At which shear strain between [001] and [110] does the band gap of MgS (rock salt) reach 2.465 eV, within 0.010 eV? Calculations with PBE in FLEUR answer this. The available settings are 0, +1.8, +3.6 and +5.4 %, and no other values can be run.

At 0 %, the first calculation gives 2.755 eV. Next comes +3.6 %, which gives 2.571 eV. It is chosen because the first run, made at the extreme setting, gave a value that was too high, so only settings on the opposite side are left to try. A straight line through the last two runs reaches the target at about +5.7 %. The nearest available setting is +5.4 %, which gives 2.462 eV. This meets the target of 2.465 eV within the tolerance, and the search ends.